This problem asks for the biaxial strain in the (001) plane that brings the strain normal to the plane of Zr2HfTiO8 (Immm) to 0.249 %, within 0.060 %. Each run is a PBEsol calculation in VASP. Runs are possible at -1.6, -0.8, +0.8 and +1.6 %, and at no intermediate or other setting.

The initial calculation at +0.8 % yields −0.284 %. The current value is too low. It is known that a crystal that is stretched in a plane usually gets thinner across it, so the search continues with −1.6 %, which yields 0.580 %. Drawing a straight line through the last two points puts the target near −0.68 %. The next run is therefore made at −0.8 %, the nearest available setting, and gives 0.287 %. This result is acceptable within the tolerance, which ends the search.